The aim here is to find the pressure at which Ge3SnSe3S (Pm) has a band gap of 0.7 eV to within 0.1 eV. We address this with HSE06 in VASP. We used structures that had previously been relaxed with rev-vdW-DF2. Runs are available at 0, 1, 2 and 4 GPa and at no other settings.

Beginning at 0 GPa, we find 1.2 eV. Because the first run was already at a limit of the range and came out too high, the remaining choices all fall on one side. 2 GPa was next in line and produced 0.9 eV. From a straight line through the last pair of results, the target should be reached near 3.3 GPa. The nearest setting available to us is 4 GPa, and it yields 0.7 eV. This meets the target: at 4 GPa, the result is 0.7 eV, after three runs in total.